A target Young's modulus among crystals that contain strontium

Target: a Young's modulus of 216 GPa, within 6 GPa. Candidates: 9 crystals that contain strontium. Each is calculated in turn with MACE-MPA-0, using MACE 0.3.16.

Each candidate's volume per atom, as found in earlier calculations, is given in the table.

| candidate | structure | volume per atom (Å³) |
|---|---|---|
| SrNb2SnO6 | P4/mmm | 13.70 |
| BaSrTiSnO6 | F-43m | 13.38 |
| BaSr2CaSb2O | I4mm | 31.38 |
| BaSr2O3 | Cmcm | 18.97 |
| Sr4ScNbSe8 | C2/m | 29.36 |
| SrCaZn5Ni5 | Cmm2 | 16.00 |
| SrZrO2 | R3m | 18.12 |
| SrHf2PbO6 | Pmm2 | 14.43 |
| SrFePdGe2 | I-4m2 | 19.39 |

Guide: among crystals that contain strontium, earlier results link a larger volume per atom with a lower Young's modulus in most cases.

SrCaZn5Ni5 is calculated first and gives 104 GPa. The result is below the target. A smaller volume per atom is needed, so SrNb2SnO6 (13.70 Å³) comes next and gives 140 GPa. To raise the result, the next crystal has a smaller volume per atom: BaSrTiSnO6, 13.38 Å³, giving 233 GPa. After three runs, the search ends without a match. The results so far and the rule that guided the search put the wanted volume per atom between 13.38 Å³ and 13.70 Å³, but no untried candidate falls in that range. The closest result was that of BaSrTiSnO6, at 233 GPa.